### Screening crystals of four elements by formation energy

Which of 16 crystals of four elements has a formation energy of -3.04 eV/atom, within 0.08 eV/atom? To answer this, we calculated the formation energy of the candidates one at a time, with LDA in CP2K 2026.2. The table below gives the mean atomic mass of each candidate, which was known before the search began.

```
candidate    structure  mean atomic mass (u)
Cd4TeSeS2         P3m1                 90.04
SiGe2Sn3N6        C2/m                 51.13
Ga2In4AsP5          Cm                 69.04
Cu2HgGeTe4       I-42m                113.84
GeBi2Te2Se2       R-3m                129.10
ZnCd2HgSe4          Cm                100.83
HgPb5TeSe5        P3m1                146.59
YAl2InN4          C2/m                 39.21
ScAl2InO6           Cm                 30.97
AlGa4In3As8         Pm                 78.11
Mo4TeSe2S5          Pm                 69.14
Zn3Cd2Se2S3        R3m                 67.51
GaInBiAs          Pmm2                117.11
SnPbSeC            R3m                104.22
YSc2AlN4           R3m                 32.73
YAlGa2N4            Pm                 38.92
```

Since earlier work on crystals of four elements found that a higher mean atomic mass usually accompanies a higher formation energy, the candidates were chosen with this in mind.

1. A first calculation, for Mo4TeSe2S5, yielded a formation energy of -0.86 eV/atom.
2. This is too high, so we turned next to a crystal with a lower mean atomic mass, namely ScAl2InO6, whose mean atomic mass is 30.97 u. It gave -2.98 eV/atom.

With this result the sought crystal had been found, and no further candidates were examined.